Searching crystals of three elements for a target effective hole mass

We are looking among 11 crystals of three elements for one with an effective hole mass of 0.541 mₑ, give or take 0.040 mₑ. Candidates are calculated one by one with PBEsol in VASP.

The minimum direct gap for each candidate is already known from earlier calculations:

```json
[
  {"candidate": "GaAlN2 (I-42d)", "minimum direct gap (eV)": 2.854},
  {"candidate": "Ga8As5P3 (R3m)", "minimum direct gap (eV)": 0.764},
  {"candidate": "ZnSnP2 (I-42d)", "minimum direct gap (eV)": 0.817},
  {"candidate": "TaRuAs (half-Heusler)", "minimum direct gap (eV)": 1.004},
  {"candidate": "Rb3Sb2Cl9 (P321)", "minimum direct gap (eV)": 2.356},
  {"candidate": "Cs2SnAs2 (Ibam)", "minimum direct gap (eV)": 1.181},
  {"candidate": "TaTl3Se4 (I-43m)", "minimum direct gap (eV)": 2.008},
  {"candidate": "HfSn3O8 (P2)", "minimum direct gap (eV)": 2.309},
  {"candidate": "LiHS (Pmc2_1)", "minimum direct gap (eV)": 3.314},
  {"candidate": "GeTeO4 (Cmmm)", "minimum direct gap (eV)": 1.626},
  {"candidate": "Na3AsSe3 (R3c)", "minimum direct gap (eV)": 1.893}
]
```

Earlier work on crystals of three elements gives a useful rule of thumb: larger minimum direct gap, mostly larger effective hole mass. That is what steers the next pick.

Starting with LiHS, we get an effective hole mass of 0.917 mₑ. That is too high, so we move to a crystal with a smaller minimum direct gap: GaAlN2, at 2.854 eV. It gives 0.532 mₑ. This is the crystal we were looking for, so the search stops after two runs.